The aim here is to find the isotropic strain at which the pressure of Mg2Si (Fm-3m) reaches −7.6 GPa within 0.7 GPa, using r2SCAN calculations in the unnamed plane-wave code. Runs are available at -5.7, -0.74, +3.99 and +5.93 % and at no other settings, which means the setting in question can only be one of these.

Starting at −5.7 %, the calculation gives 14.5 GPa.

It is known that compressing the lattice raises the pressure. With the current value too high, this pointed the search toward +3.99 %, and the run there gave −5.4 GPa.

Drawing a straight line through the two most recent points puts the target at roughly +5.1 %, and the run at +5.93 %, the nearest available setting, yields −7.1 GPa.

This satisfies the tolerance, and the search is complete.